This section records a search for the biaxial strain in the (001) plane that brings the band gap of SiGeO4 (C2) to 3.883 eV, with a tolerance of 0.009 eV. All runs use PBE in CP2K. The structures used had previously been relaxed with PBEsol. Calculations are available only at the following settings: -0.75, 0, +0.75 and +1.5 %.

Starting at 0 %, the result is 4.029 eV. Too high so far. To find out which way to move, a second run is made at +0.75 %, and it yields 3.966 eV. A linear estimate from the last two runs puts the target at about +1.74 %. The closest setting available is +1.5 %, and it gives 3.886 eV. That is close enough to 3.883 eV, and no further runs are made. In total three runs were needed.